# Finding the pressure that gave KBiO2 (R-3m) a set density

Goal: a density of 7.3 g/cm³ (within 0.1 g/cm³) for KBiO2 (R-3m), to be reached by adjusting the pressure. All runs used PBEsol in CP2K. We could run the calculations at 0, 5, 10 and 15 GPa, and at no other settings.

Run 1 was made at 0 GPa and gave 6.6 g/cm³. Since the value was too low and pressure raises the density, the setting was moved to 5 GPa. That run gave 7.0 g/cm³. A straight line through the last two runs reached the target at about 8.7 GPa. The nearest available setting was 10 GPa, which gave 7.4 g/cm³. The result lay within the tolerance, so the search stopped there.